Tuning the lattice parameter a of PdPtGe2 (Pmc2_1) by share of Ge replaced by Si

At which share of Ge replaced by Si does the lattice parameter a of PdPtGe2 (Pmc2_1) come to 3.649 Å, within 0.005 Å? Calculations with PBEsol in VASP are used to answer this. Only the following settings can be computed: 0, 25, 50, 75 and 100 %.

The initial run is at 75 %. It gives 3.570 Å. Since the result is too low and the direction of change is unknown from one point, a run at 50 % is added. It yields 3.601 Å.

A linear estimate based on the last two runs gives roughly 11 %. The next run uses 0 %, nearest to that, and yields 3.647 Å. This run is within the tolerance. No further settings are tried.